The question for this entry: at which strain along [001] under uniaxial stress does the volume per atom of SiO2 (rutile) reach 8.105 Å³, within 0.009 Å³? We answer it with PBE calculations in Quantum ESPRESSO 7.5. The setup allows runs at -3, -1.5, 0, +1.5 and +3 % and at nothing in between.

Our first setting is -3 %. It gives 7.974 Å³. Our last value was too low, and since stretching a crystal usually gives it more volume, we know where to look next. The run at -1.5 % gives 8.014 Å³. A straight line through the last two runs reaches the target at about +1.9 %. The nearest setting we can use is +1.5 %, and it gives 8.099 Å³. That is close enough to 8.105 Å³ to count, so the search ends after three runs.